Target: a volume per atom of 15.151 Å³ for Al8Cu2PtRu (C222), within 0.020 Å³. Setting: biaxial strain in the (001) plane. Method: PET-MAD-S 1.6 in UPET. For this, the options are -2.25, -1.5, -0.75 and 0 %, with nothing outside that list.

At 0 %, the first result is 15.227 Å³.

-0.75 % comes next, because the value is too high and stretching a crystal usually gives it more volume. This run gives 15.104 Å³.

This one has no exact answer. -0.75 % and 0 % sit next to each other and their results enclose 15.151 Å³, but both are outside the tolerance. -0.75 % gives the closest value, 15.104 Å³. Drawing a straight line between the two results, the target would be reached at around -0.46 %.